A search was made among 11 crystals that contain aluminium for a minimum direct gap of 3.183 eV, within 0.090 eV, with each candidate calculated in turn using LDA (VWN) in FLEUR. Structural relaxation had been carried out separately, with LDA, prior to these calculations. For all candidates, the mean atomic mass was available beforehand. The values are listed below.

| candidate | structure | mean atomic mass (u) |
|---|---|---|
| AlN | zinc blende | 20 |
| AlAs | Pa-3 | 51 |
| LaAlO3 | cubic perovskite | 43 |
| GaAl3N4 | P3m1 | 26 |
| AlIn3P4 | P-43m | 62 |
| Al3AsP2 | P3m1 | 36 |
| Al2CdTe4 | I-4 | 97 |
| AlGa3P4 | P-43m | 45 |
| NbAlO4 | Cmmm | 31 |
| Al2GaAs3 | I-4m2 | 58 |
| AlP | zinc blende | 29 |

The choice of candidates was guided by earlier results for crystals that contain aluminium, in which the minimum direct gap was mostly smaller where the mean atomic mass was higher.

The search began with NbAlO4, which gave a minimum direct gap of 1.409 eV. As the value fell short of the target, the next candidate was AlN, whose mean atomic mass was lower at 20 u. The result was 4.333 eV. A linear estimate based on the last two results gave a mean atomic mass of about 24 u. The candidate GaAl3N4, with 26 u, was closest and resulted in 3.526 eV. By a linear estimate from the two latest results, the target corresponds to a mean atomic mass of about 29 u. The closest remaining candidate, AlP at 29 u, yielded 3.180 eV. With this result the search was complete, as the crystal met the target.